# Crystals that contain lithium screened for transverse speed of sound

The target is a transverse speed of sound of 2.245 km/s, within 0.080 km/s. The candidates are 11 crystals that contain lithium. They are calculated one after the other with MACE-MPA-0 in MACE.

Already known for all candidates is the mean atomic mass, listed here:

```json
[
  {"candidate": "Li3Al2GaO6", "structure": "P31m", "mean atomic mass (u)": 20.0},
  {"candidate": "LiTaNbAgO6", "structure": "R3", "mean atomic mass (u)": 48.5},
  {"candidate": "LiTiO2", "structure": "R-3m", "mean atomic mass (u)": 21.7},
  {"candidate": "LiTaTeO6", "structure": "Imma", "mean atomic mass (u)": 45.7},
  {"candidate": "Li2CoSnS4", "structure": "I-42m", "mean atomic mass (u)": 40.0},
  {"candidate": "LiNbO3", "structure": "R3c", "mean atomic mass (u)": 29.6},
  {"candidate": "Li2TaNbO6", "structure": "Amm2", "mean atomic mass (u)": 38.4},
  {"candidate": "CsLiTaNbO6", "structure": "R3m", "mean atomic mass (u)": 51.0},
  {"candidate": "Li6I3N", "structure": "P-3m1", "mean atomic mass (u)": 43.6},
  {"candidate": "Li2TaNbO6", "structure": "Pmm2", "mean atomic mass (u)": 38.4},
  {"candidate": "LiZnGe", "structure": "P6_3mc", "mean atomic mass (u)": 48.3}
]
```

Earlier results for crystals that contain lithium show that a higher mean atomic mass mostly goes with a lower transverse speed of sound. This guides the choice among these candidates.

LiNbO3 is calculated first and gives 3.131 km/s. Too high. Next comes Li2CoSnS4, whose mean atomic mass is higher at 40.0 u. Its result is 2.288 km/s. The result matches the target within the tolerance. The search ends with this crystal after two runs.